Finding the right thickness of a film with (001) faces for a chosen surface energy in NbNi4P2 (P4_2/mnm)

We look for the thickness of a film with (001) faces that gives NbNi4P2 (P4_2/mnm) a surface energy of 2.341 J/m², within 0.004 J/m². Each run is a PBEsol calculation in the unnamed plane-wave code. Runs were possible at a fixed set of settings only. These were 3.5, 5.3, 7 and 8.8 Å.

At 5.3 Å, the calculation gives 2.326 J/m². That is too low. One run does not show which way to go, so we try 3.5 Å. It gives 2.277 J/m². We went the wrong way. At 7 Å, on the opposite side, the calculation gives 2.342 J/m². That is within the tolerance, and the search ends.